Among 13 crystals that contain indium, one with a transverse speed of sound of 1.59 km/s within 0.05 km/s is sought. The calculations use PBEsol in the unnamed code, one candidate at a time.

Listed here is mean nearest-neighbour distance for the candidates, as found in earlier calculations.

| candidate | structure | mean nearest-neighbour distance (Å) |
|---|---|---|
| AlGaInSb3 | Cm | 2.68 |
| Ba3InO | Pm-3m | 2.93 |
| InAg5 | P-62m | 2.90 |
| InPd5 | P-62m | 2.76 |
| Ga3In5 | Fmmm | 3.07 |
| In6SbAsP4 | C222 | 2.58 |
| AlInPt6 | P4/mmm | 2.73 |
| In2SbAs | Pmn2_1 | 2.68 |
| Sc2InN3 | I4/mmm | 2.21 |
| Ga2In5As7 | R3m | 2.55 |
| InAu2 | I4/mmm | 2.82 |
| AlIn6Sb7 | R3 | 2.77 |
| GaIn5Sb6 | P3m1 | 2.78 |

Guiding the choice is a rule from earlier results for crystals that contain indium: as mean nearest-neighbour distance rises, transverse speed of sound mostly falls.

1. A first calculation on Ga2In5As7 yields 2.27 km/s.
2. Since the result is too high, AlInPt6 is chosen next for its larger mean nearest-neighbour distance of 2.73 Å, and it gives 2.15 km/s.
3. Since the result is above the target, InAg5 is chosen next for its larger mean nearest-neighbour distance of 2.90 Å. Its result is 1.59 km/s.

The search is complete after three runs, since this crystal meets the target.